**Finding a wanted formation energy among crystals that contain aluminium**

Using r2SCAN in VASP 6.6.1, the formation energy is calculated for candidates from a set of 10 crystals that contain aluminium, one after another, until one reaches -0.657 eV/atom within 0.040 eV/atom.

From earlier calculations, the volume per atom is known for every candidate. The values are shown below.

```
candidate           volume per atom (Å³)
AlNO4 (P3_121)                     9.840
Al3Pt (P4/mmm)                    15.234
AlWSe2S2 (Cmmm)                   20.650
AlGa4SbAs4 (Cm)                   23.911
Al2Ga5In3Sb10 (Pm)                30.794
Al4Ga3P7 (R3m)                    20.386
YAlIn2N4 (Pmm2)                   12.230
Al7CoCu4 (Cmm2)                   13.760
Zr3Hf3AlSn (R3)                   21.421
YScAlInN4 (Cm)                    12.090
```

In earlier results for crystals that contain aluminium, those with a larger volume per atom mostly had a higher formation energy. The search relies on this trend when choosing candidates. The first candidate is YScAlInN4, whose formation energy comes out as -1.253 eV/atom. The value falls short of the target. The next choice is Zr3Hf3AlSn, which has a larger volume per atom of 21.421 Å³, and the calculation gives -0.257 eV/atom. A straight line fitted to the previous two results reaches the target at a volume per atom of about 17.674 Å³. Of those not yet calculated, Al3Pt (15.234 Å³) comes nearest and yields -0.497 eV/atom. The last two results, joined by a straight line, indicate a volume per atom of about 11.109 Å³. The next candidate is therefore YAlIn2N4, whose volume per atom of 12.230 Å³ is closest, and the calculation gives -0.668 eV/atom. This crystal meets the target of -0.657 eV/atom within the tolerance, and the search ends after four runs.